Screening of crystals that contain oxygen by mean nearest-neighbour distance

Goal: find among 14 crystals that contain oxygen one with a mean nearest-neighbour distance of 2.192 Å within 0.030 Å. Candidates are calculated one after another using PBE+D3(BJ) in the unnamed plane-wave code. Known mean atomic mass of each candidate:

```json
[
  {"candidate": "ZrO2", "structure": "CdI2 type", "mean atomic mass (u)": 41.1},
  {"candidate": "Bi2SeO5", "structure": "Aem2", "mean atomic mass (u)": 72.1},
  {"candidate": "Bi2S2O", "structure": "P4/nmm", "mean atomic mass (u)": 99.6},
  {"candidate": "ZrSn3O8", "structure": "I-42m", "mean atomic mass (u)": 47.9},
  {"candidate": "CdCuSn2O4", "structure": "P4mm", "mean atomic mass (u)": 59.7},
  {"candidate": "In2CdGeO4", "structure": "P-3m1", "mean atomic mass (u)": 59.8},
  {"candidate": "LaYI2O2", "structure": "Imma", "mean atomic mass (u)": 85.6},
  {"candidate": "LiH3CO3", "structure": "Pna2_1", "mean atomic mass (u)": 8.7},
  {"candidate": "BaO", "structure": "P4/nmm", "mean atomic mass (u)": 76.7},
  {"candidate": "GaCuO2", "structure": "P4mm", "mean atomic mass (u)": 41.3},
  {"candidate": "LiNb2O5", "structure": "Pmmn", "mean atomic mass (u)": 34.1},
  {"candidate": "ScBiS2O", "structure": "P4/nmm", "mean atomic mass (u)": 66.8},
  {"candidate": "ZnCu3O4", "structure": "I4mm", "mean atomic mass (u)": 40.0},
  {"candidate": "CdSn3O4", "structure": "Pmm2", "mean atomic mass (u)": 66.6}
]
```

Earlier results for crystals that contain oxygen show a trend. Those with a higher mean atomic mass mostly have a larger mean nearest-neighbour distance. This guides the choice of the next candidate.

The first candidate is ZrSn3O8. Its mean nearest-neighbour distance comes out as 2.031 Å. That is too low. Next comes a crystal with a higher mean atomic mass: CdCuSn2O4, at 59.7 u. It gives 2.123 Å. By a straight line through the last two points, the target lies at a mean atomic mass of about 68.5 u. The next pick is ScBiS2O (66.8 u), which gives 2.412 Å. A straight line through the last two results puts the target at a mean atomic mass of about 61.4 u. In2CdGeO4 comes nearest among those left, at 59.8 u. It gives 2.059 Å. Linear estimate from the last two results: mean atomic mass of about 62.4 u. Nearest remaining candidate: CdSn3O4, 66.6 u. Result: 2.198 Å. The target was 2.192 Å. This crystal meets it. No further candidates are needed.